At what biaxial strain in the (0001) plane does the density of Mn3Ni2PtSb3 (P3m1) reach 9.039 g/cm³, within 0.010 g/cm³? We answer this with calculations using PBEsol in the unnamed code. Only the following settings are available for runs: -3, -2, -1 and 0 %.

A first calculation at 0 % yields 8.944 g/cm³. The value so far is too low. Since stretching a crystal usually lowers its density, the next setting should be -1 %. The run at -1 % gives 9.033 g/cm³. That is within the tolerance, and the search is complete.